# Crystals of space group R3 that contain oxygen: selection by transverse speed of sound

This section searches 11 crystals of space group R3 that contain oxygen for a crystal with a transverse speed of sound of 3.5 km/s, allowing a deviation of 0.1 km/s. Calculations with MACE-MPA-0 in MACE are carried out for one candidate after another.

Before the search, the mean atomic mass of all candidates is known. The values are given below.

| candidate | mean atomic mass (u) |
|---|---|
| Al3In3WO12 | 42.2 |
| KHgAs3O6 | 50.9 |
| Hf2ZnHgO6 | 71.9 |
| ZnCuGe2O6 | 37.0 |
| TiAlBi2O6 | 58.9 |
| YAl2InO6 | 35.4 |
| ScTiFe2O6 | 30.1 |
| LaAl2BiO6 | 49.8 |
| TiZn2GeO6 | 34.7 |
| LuY3O6 | 53.8 |
| Li4TaV2BiO12 | 35.6 |

Among crystals of space group R3 that contain oxygen, a higher mean atomic mass has mostly gone with a lower transverse speed of sound in earlier results, and the search makes use of this.

The first candidate is LuY3O6, whose transverse speed of sound comes out as 3.2 km/s. This is too low, so the next candidate should have a lower mean atomic mass: LaAl2BiO6, with 49.8 u. It gives 3.5 km/s. Since this result is within the tolerance of the target value, the search among the candidates is complete.